**Searching crystals that contain vanadium for a wanted density of states near the Fermi level**

This entry follows a search through 16 crystals that contain vanadium for a density of states near the Fermi level of 0.849 states/eV per atom, within 0.020 states/eV per atom. Each candidate is calculated in turn with PBEsol, using VASP. These calculations start from structures that were relaxed with PBE beforehand. Here is the mean atomic mass of every candidate, known beforehand:

| candidate | structure | mean atomic mass (u) |
|---|---|---|
| TaVSiC | R3m | 68.00 |
| VMoO5 | I4mm | 32.41 |
| VCrO3 | R3c | 30.19 |
| V3Mn3Ga2N2 | P-4m2 | 48.51 |
| V2O5 | I4/mmm | 25.98 |
| BaVSe3 | P6_3/mmc | 85.04 |
| ZrV3N4 | Cmmm | 37.51 |
| ZrVN2 | Pmm2 | 42.55 |
| VSiGe | F222 | 50.55 |
| Nb4VN5 | C2/m | 49.26 |
| SrVZnO4 | I4mm | 38.28 |
| VBrO2 | P4/mmm | 40.71 |
| VGe2B | R3m | 51.75 |
| VMoO5 | Amm2 | 32.41 |
| NbVN2 | P3m1 | 42.97 |
| NbVN2 | Pmm2 | 42.97 |

In earlier results for crystals that contain vanadium, the ones with a higher mean atomic mass have mostly had a higher density of states near the Fermi level too. We use this to pick the next candidate.

The first candidate is ZrV3N4, with a density of states near the Fermi level of 0.709 states/eV per atom. Too low. We move to a higher mean atomic mass and try V3Mn3Ga2N2 (48.51 u), which gives 0.854 states/eV per atom. That matches the target of 0.849 states/eV per atom, so the search ends here.